### Finding a crystal with a chosen effective electron mass among crystals that contain iodine

I searched 12 crystals that contain iodine for an effective electron mass of 0.79 mₑ, allowing 0.02 mₑ either way, calculating one candidate at a time with r2SCAN+D3(BJ) in GPAW 26.7.0. The structures used here had already been relaxed with PBE+D3(BJ).

From earlier calculations I already have the band gap of every candidate. They are listed here:

```
candidate        band gap (eV)
Be4I5Br3 (P1)            4.701
BiIO (P4/nmm)            1.968
CdHgI4 (P-4m2)           1.900
InSbI3Cl3 (P3)           2.296
SbAsI3Cl3 (P3)           2.672
Na3HI2 (P4/mmm)          4.286
GaSbI3Cl3 (P3)           2.012
BeI2 (Ibam)              4.228
Cs3HI2 (P4/mmm)          3.359
BiSbI3Cl3 (P3)           2.444
LiBiI4 (C2/m)            2.304
K3HI2 (P4/mmm)           3.996
```

Earlier results show that, among crystals that contain iodine, a larger band gap mostly goes with a larger effective electron mass. This guided which candidate I tried next. For the first candidate, BiIO, I obtained 0.30 mₑ. That is too low, so I moved to a crystal with a larger band gap: K3HI2, at 3.996 eV. It gave 0.78 mₑ. The value is close enough to 0.79 mₑ, so this crystal is the one I wanted, found after two runs.